The aim was to find the share of La replaced by Y at which the effective electron mass of La2Zr2O7 (Fd-3m) came to 0.78 mₑ, within 0.01 mₑ. The runs used r2SCAN in VASP. Only a fixed set of settings was available for the simulations: 0, 25, 50, 75 and 100 %.

A first calculation at 0 % yielded 1.07 mₑ. The first run had used the setting at one end of the range, and its value came out too high. That left only settings on one side, so the next run used 25 %, which gave 0.90 mₑ. The last two runs, joined by a straight line, pointed to roughly 43 %. At 50 %, the closest setting on offer, the result was 0.82 mₑ. The change was in the right direction but too small, so 75 % was tried next and gave 0.78 mₑ. With that, the target of 0.78 mₑ was met, and the search stopped.